The question was which of 11 crystals that contain copper has a mean nearest-neighbour distance of 2.402 Å, within 0.009 Å. We calculated the mean nearest-neighbour distance for one candidate at a time with PET-OMat-S in UPET 0.3.1.

The table below gives the known mean atomic mass of each candidate.

<table>
<tr><th>candidate</th><th>mean atomic mass (u)</th></tr>
<tr><td>TaCo3Cu2 (Cm)</td><td>80.8</td></tr>
<tr><td>InTlCo2Cu2 (P-6m2)</td><td>94.0</td></tr>
<tr><td>Cu2Sb (P4/nmm)</td><td>83.0</td></tr>
<tr><td>CuAu2Sn3 (P-3m1)</td><td>135.6</td></tr>
<tr><td>Co3Ni3Cu2 (R-3m)</td><td>60.0</td></tr>
<tr><td>Mn2FeCuSb2 (R3m)</td><td>78.8</td></tr>
<tr><td>ZrTiCu2 (Pmma)</td><td>66.5</td></tr>
<tr><td>Cu8Te3SeS4 (Cmm2)</td><td>68.6</td></tr>
<tr><td>Cu2HgSnSe4 (I-42m)</td><td>95.3</td></tr>
<tr><td>LiCuS (half-Heusler)</td><td>34.2</td></tr>
<tr><td>MnCuF4 (Cmmm)</td><td>32.4</td></tr>
</table>

Earlier results had shown that, for crystals that contain copper, the mean atomic mass and mean nearest-neighbour distance mostly rise together, a higher mean atomic mass going with a larger mean nearest-neighbour distance. This informed the choice. The search began with Mn2FeCuSb2. Its mean nearest-neighbour distance was 2.542 Å. Too high. The next candidate, ZrTiCu2, had a lower mean atomic mass of 66.5 u and came out at 2.616 Å. For ZrTiCu2, the value moved away from the target, which showed that the mean atomic mass was not the only factor. We carried on with the search. Since the result was too high, we chose LiCuS, with a lower mean atomic mass (34.2 u). Its result was 2.403 Å. It was within the tolerance, so this crystal was the one sought and the search stopped.